## Search over strain along [110] under uniaxial stress for a target uniaxial stress in HgTe (zinc blende)

The objective was a uniaxial stress of -0.6 GPa (tolerance 0.1 GPa) for HgTe (zinc blende), adjusted through the strain along [110] under uniaxial stress. Runs were done in VASP 6.6.1 with PBE. The calculations could be set up at -1.6, -0.8, +0.8 and +1.6 % and at no other settings.

A first calculation at +0.8 % returned 0.3 GPa.

Because more stretching needs more tensile stress, and because the value so far was too high, the search continued with -0.8 %. This run gave -0.3 GPa.

A straight-line estimate through the last two results gave roughly -1.60 %. Rounded to the nearest available setting, -1.6 %, this yielded -0.6 GPa.

This was within the tolerance, and the search ended after three runs.